## Finding the strain along the line at right angles to a shortest lattice vector under uniaxial stress that gives CrClO (single layer) a set electron affinity

At which strain along the line at right angles to a shortest lattice vector under uniaxial stress would the electron affinity of CrClO (single layer) come to 5.15 eV, within 0.01 eV? We answered this with PBEsol+U runs in VASP 6.6.1. Only the settings -1, -0.5, 0, +0.5 and +1 % were accessible to the calculations.

The search began at 0 %, with a result of 5.11 eV. The value was below the target, and the direction was not yet known, so we tried -0.5 % next. This gave 5.09 eV. From a straight line through the last two points, the target lay at about +1.00 %. The run at +1 %, the nearest setting, gave 5.15 eV. That result lay close enough to the target of 5.15 eV, so no further runs were made.

All runs are collected in the following table in the order they were carried out.

\begin{tabular}{lr}
\hline
strain (\%) & electron affinity (eV) \\
\hline
0 & 5.11 \\
-0.5 & 5.09 \\
1 & 5.15 \\
\hline
\end{tabular}